### Finding the share of Sr replaced by Ba that gives SrSnO3 (I4/mcm) a chosen mean nearest-neighbour distance

I tried to determine the share of Sr replaced by Ba at which SrSnO3 (I4/mcm) reaches a mean nearest-neighbour distance of 2.192 Å, allowing a deviation of 0.002 Å. All runs were done with MACE-MPA-0 in MACE 0.3.16. I could only run the calculations at 0, 25, 75 and 100 %.

I began with a run at 75 %, which gave 2.228 Å. Since the result was too high and a single run did not show the direction, I ran a second calculation at 25 %, which gave 2.197 Å.

The last step went the right way but not far enough, so I went further on to 0 %. This gave 2.186 Å. So the search ended here. The settings 0 % and 25 % are next to each other, and their results bracket 2.192 Å without either being close enough. I report 25 % as the closest, with 2.197 Å. Drawing a straight line between the two results, I estimate that the target would be reached at about 14 %.